This search looks among 12 crystals that contain selenium for one whose minimum direct gap equals 0.8 eV, within 0.1 eV. Candidates are calculated one after the other with HSE06 in VASP. The calculations start from structures that were relaxed earlier with r2SCAN.

The mean atomic mass of each candidate is already known and is listed below.

```
candidate    structure  mean atomic mass (u)
Zn2BeSeS2         P3m1                    47
LiAlSe2            R3m                    48
SnPb2Te2Se       P-3m1                   145
TiSn3Se4S4          Cm                    71
Al4Cu4Se7S        Imm2                    59
Ba2SeS            R-3m                    96
AgSbSe            Pnma                   103
TaCu3Se4         I-42m                    86
Cd4Hg2TeSe5       P3m1                   114
MgZn3SeS3         P3m1                    49
CsYSe2            R-3m                    95
Cd8Te7Se          Pmm2                   117
```

Previous results for crystals that contain selenium point to a common trend, in which candidates with a higher mean atomic mass mostly have a smaller minimum direct gap. This trend is used to pick the next candidate.

Starting with Cd8Te7Se, the calculated minimum direct gap is 1.4 eV.

Since the value is too high, a candidate with a higher mean atomic mass is chosen next. This is SnPb2Te2Se, whose mean atomic mass is 145 u, and its result is 0.7 eV.

That meets the target of 0.8 eV within the tolerance, and the search stops after two runs.